At which strain along [100] under uniaxial stress does the density of ZrHf2TiO8 (Cmm2) reach 7.13 g/cm³, within 0.01 g/cm³? Calculations with PBE in VASP answer this. Calculations are available only at -3, -2, -1 and 0 %.

Starting at 0 % gives 7.03 g/cm³. The value so far is too low. Since stretching a crystal usually lowers its density, the next setting is -1 %, which gives 7.08 g/cm³. A straight line through the last two runs reaches the target at about -2.0 %. The nearest available setting, -2 %, gives 7.13 g/cm³. At -2 %, 7.13 g/cm³ meets the target of 7.13 g/cm³, after three runs.